We're looking through 12 crystals that contain zirconium for an effective electron mass of 0.591 mₑ, with a tolerance of 0.010 mₑ. The effective electron mass of each candidate is calculated with PBE+D3(BJ) in VASP as we go.

We can write down the band gap for each candidate, since earlier calculations already give it:

```
candidate,structure,band gap (eV)
ZrSnSe2S2,P-3m1,0.339
ZrNCl,R-3m,1.760
ZrHf3N4Cl4,Cm,2.054
ZrHf3S8,P-3m1,0.778
Zr2Hf2SnS10,P-3m1,0.772
ZrBrN,R-3m,1.435
ZrHfSn2S8,P3m1,0.940
ZrMo2O8,P-3m1,3.142
ZrHfSn2S8,Pm,0.849
ZrSn4S10,P-3m1,0.925
ZrHfSe2S2,P3m1,0.446
ZrHf3Se4S4,P3m1,0.482
```

Earlier results for crystals that contain zirconium show that those with a larger band gap mostly have a larger effective electron mass, so we use that to choose. The first candidate is ZrHf3Se4S4, and it gives 0.502 mₑ. Below the target. Next is ZrSn4S10, whose band gap is larger at 0.925 eV, giving 0.589 mₑ. So the search ends at ZrSn4S10, with 0.589 mₑ, after two runs.